Among 12 crystals of space group P4/mmm that contain palladium, we search for one with a transverse speed of sound of 2.691 km/s within 0.030 km/s, calculating each candidate separately with EAM in LAMMPS.

The following table gives the known mean atomic mass of each candidate.

```
candidate  mean atomic mass (u)
CoNi6Pd                      65
Fe7Pd6Pt                     87
Ag6AuPd                     119
AgPd                        107
FeAuPd6                     111
ZrCu2Pd                      81
Fe4CoPd5                     81
FeNi2Pd                      70
Co7Pd6Pt                     89
FeCoPd2                      82
Co2PdPt                     105
FeNi6Pd                      64
```

Earlier results for crystals of space group P4/mmm that contain palladium show that those with a higher mean atomic mass mostly have a lower transverse speed of sound. This was used to guide the choice of the next candidate. The first candidate is Fe4CoPd5, and its transverse speed of sound comes out as 2.366 km/s. Since the value is too low, the next candidate is FeNi6Pd, with a lower mean atomic mass of 64 u. Its result is 2.676 km/s. This crystal is therefore the one the search was looking for.